## Finding the pressure that gives Hg2Pb2SeS3 (P3m1) the wanted volume per atom

We're searching for the pressure that gives Hg2Pb2SeS3 (P3m1) a volume per atom of 29.2 Å³, plus or minus 0.2 Å³, by running PET-OMat-S in UPET at several settings. The set of possible runs is limited to 0, 1.5, 3 and 4.5 GPa.

At 0 GPa, the first calculation comes out at 32.4 Å³. The value so far is too high. We know that pressure lowers the volume per atom, so the next setting should lie on the side that corrects this. That points to 1.5 GPa, which gives 31.1 Å³. A linear estimate from the last two points puts the target near 3.7 GPa. So we go to 3 GPa, the closest available setting, and get 30.1 Å³. Using a straight line through the two latest runs, we'd expect the target at about 4.4 GPa. We run the nearest setting, 4.5 GPa, and get 29.2 Å³. This is close enough to the target of 29.2 Å³, and we can stop.